# In3As2P (Imm2) and the biaxial strain in the (001) plane needed for a target in-plane stress

This search asks which biaxial strain in the (001) plane gives In3As2P (Imm2) an in-plane stress of 0.9 GPa, to within 0.1 GPa. Each step is an r2SCAN calculation in VASP. Each candidate setting must come from this list: -1.6, -0.8, +0.8 and +1.6 %.

Starting at +0.8 %, we get 0.7 GPa. The value so far is too low. Since more stretching needs more tensile stress, the next run moves to +1.6 %, which gives 1.3 GPa. Neither +0.8 % nor +1.6 % hits the target within the tolerance, although these neighbouring settings bracket 0.9 GPa. The closest result belongs to +0.8 %, at 0.7 GPa. Drawing a straight line between the two gives an estimate of about +1.07 % for where the target lies.